### A crystal with the wanted electron affinity, picked from films that contain aluminium

Task: among 14 films that contain aluminium, find one with an electron affinity of 3.4 eV to within 0.1 eV. Candidates are calculated one after another with rSCAN in VASP 6.6.1. Before these calculations, all structures had been relaxed with PBEsol.

From earlier calculations we already know the band gap for every candidate. Here they are:

```
candidate        crystal structure                     film  band gap (eV)
Al5Ga2N7(110)                    –  11 Å, Ga at the surface           2.85
Al2O3(0001)                   R-3c                    8.7 Å           5.59
AlAgSe2(110)                 I-42d                   10.4 Å           2.06
Sc2AlIn3N6(010)                  –   10 Å, N at the surface           0.64
Al3SbAs2(100)                 Imm2                    8.3 Å           1.28
AlGaSbP(11-20)                 R3m                    8.2 Å           1.10
AlInP2(11-20)                  R3m                    8.0 Å           1.72
AlGaSbAs(11-20)                R3m                    6.3 Å           0.22
LiAlO2(11-20)                 R-3m                    8.4 Å           4.13
Al5As2P3(100)                 Imm2                    7.9 Å           1.61
Al2PN(11-20)                   R3m                    8.6 Å           0.98
Al2AsP(100)                 Pmn2_1                    3.9 Å           2.37
AlInAs2(11-20)                 R3m                    8.3 Å           1.45
Al2SbP(11-20)                  R3m                    8.2 Å           1.11
```

For films that contain aluminium, past results show band gap and electron affinity mostly moving in opposite directions: a larger band gap, a smaller electron affinity. That steers the search. Starting with Al2SbP(11-20): 4.3 eV. Too high, so we chose Al2AsP(100), with a larger band gap of 2.37 eV. It gives 3.8 eV. A straight line through the last two results puts the target at a band gap of about 3.38 eV. Of those left, Al5Ga2N7(110) (2.85 eV) is closest, and it gives 3.4 eV. This is the crystal we were looking for, found after three runs.